Calculations with WC in GPAW, one candidate at a time, are used to find which of 14 crystals that contain iron has a net spin moment per atom of 0.64 μB, allowing 0.05 μB. The geometry of each crystal came from an earlier relaxation with PBE, a method other than the one used for the values here.

Previous calculations supply the starting point here, namely the density of states near the Fermi level of each candidate:

\begin{tabular}{lrr}
\hline
candidate & structure & DOS within 0.2 eV of the Fermi level (states/eV per atom) \\
\hline
Fe2PdPt & P4mm & 0.8 \\
AlFe3 & Fm-3m & 0.9 \\
Fe2TeSe & P-6m2 & 1.1 \\
FeCuP & P-62m & 0.5 \\
Ba2TaFeO6 & P4/mmm & 0.2 \\
Fe2Ni3Pt3 & Cmmm & 0.8 \\
Zr2FeB2 & P4/mbm & 0.4 \\
FeCo2Ni & P4mm & 0.9 \\
FePdRh2 & P4mm & 1.4 \\
Fe3Ni & Cu3Au type & 1.3 \\
LaFe3Si2 & P6/mmm & 1.1 \\
Fe2P & P4/nmm & 1.0 \\
FeB & Cmcm & 0.8 \\
Ca2NbFeO6 & Pmm2 & 0.2 \\
\hline
\end{tabular}

In earlier calculations on crystals that contain iron, a higher density of states near the Fermi level has mostly been accompanied by a larger net spin moment per atom, which gives the search a sensible direction.

The search starts with AlFe3, which gives 1.48 μB.

Being too high, the result points towards a lower density of states near the Fermi level, so Zr2FeB2 is tried next. Its density of states near the Fermi level is 0.4 states/eV per atom, and it yields 0.05 μB.

Drawing a straight line through the two latest results suggests a density of states near the Fermi level of roughly 0.6 states/eV per atom. The nearest remaining candidate is FeCuP, at 0.5 states/eV per atom, which yields 0.62 μB.

This result is close enough to the target of 0.64 μB, which makes this crystal the one sought.